Crystals of space group Cmce screened for a target volume per atom

Which of 14 crystals of space group Cmce has a volume per atom of 20.5 Å³, within 0.7 Å³? The volume per atom is calculated for one candidate at a time, with PBEsol in VASP.

Each candidate's mean atomic mass is available beforehand and is shown in the table.

```
candidate  mean atomic mass (u)
LaSb2                    127.48
Hf2Ni3Si4                 71.71
LaTeO                     94.17
Rb2CuCl4                  53.75
La2CoO4                   57.25
CuO                       39.77
CoSi2                     38.37
LuBi2                    197.64
LaAs2                     96.25
La2Ni3                    90.78
Ag3AuSn4                 124.43
Sb2S                      91.86
LaBi2                    185.62
LaSeO                     77.96
```

Since earlier results for crystals of space group Cmce show that a higher mean atomic mass mostly comes with a larger volume per atom, the candidates are chosen with this in mind.

We begin with LaTeO, which gives 22.9 Å³.

Since the value lies above the target, LaSeO follows, with its lower mean atomic mass of 77.96 u. It yields 20.3 Å³.

With this value the target of 20.5 Å³ is met within the tolerance, and this crystal is taken as the one sought.